Search over 12 films with (11-20) faces for a surface energy of 0.615 J/m², within 0.070 J/m². One PBE calculation per candidate, run in VASP.

Earlier calculations give the mean nearest-neighbour distance of each candidate:

```
candidate	crystal structure	film	mean nearest-neighbour distance (Å)
PtTe2(11-20)	CdI2 type	10.1 Å	2.63
InAgSn(11-20)	P3m1	6.8 Å	2.87
TaNbC2(11-20)	P-6m2	7.4 Å	2.09
Sr2IBrCl2(11-20)	R3m	9.6 Å	2.95
CdSnSbP(11-20)	R3m	8.7 Å	2.59
ZnCdSe2(11-20)	P3m1	4.2 Å	2.46
TlBiSe2(11-20)	R-3m	6.5 Å	2.99
FePd(11-20)	R-3m	6.8 Å	2.57
Al3NiPt(11-20)	P3m1	6.2 Å	2.47
Al3Ni(11-20)	R-3m	8.6 Å	2.49
TaSiC2(11-20)	R3m	4.8 Å	1.90
AlInBiSb(11-20)	R3m	4.6 Å	2.74
```

The choice of candidates follows a trend seen earlier for films with (11-20) faces. Those with a larger mean nearest-neighbour distance mostly have a lower surface energy.

First candidate: Al3Ni(11-20), surface energy 1.226 J/m². To bring the value down, AlInBiSb(11-20) is chosen for its larger mean nearest-neighbour distance (2.74 Å). Result: 0.303 J/m². A linear estimate puts the target at a mean nearest-neighbour distance of about 2.66 Å. PtTe2(11-20) comes nearest with 2.63 Å and yields 0.654 J/m². The result is close enough to 0.615 J/m², and the search ends with this crystal.